The question was which of 10 crystals of space group R32 had a density of 2.883 g/cm³, within 0.200 g/cm³. The density was calculated for one candidate at a time with MACE-MPA-0 in MACE.

Each candidate's mean atomic mass was available in advance and is shown in the table below.

```
candidate  mean atomic mass (u)
BaSc2B2O7                    30
LaIn2BO6                     48
CaZrRu2O6                    43
Ta2InCuO6                    64
LaSc2BO6                     34
LiAgSb2O6                    45
SrSc2TiO6                    32
Ni5Sn                        69
LiCuPt2O6                    56
LaSn2PbO6                    68
```

Previous results for crystals of space group R32 indicated that the mean atomic mass and the density mostly rose together, with a higher mean atomic mass usually meaning a higher density. This informed the selection.

Starting with Ta2InCuO6, the density was found to be 8.358 g/cm³. As the result lay above the target, BaSc2B2O7 was taken next for its lower mean atomic mass of 30 u, and it gave 2.753 g/cm³. This was the crystal that had been sought, and the search ended there.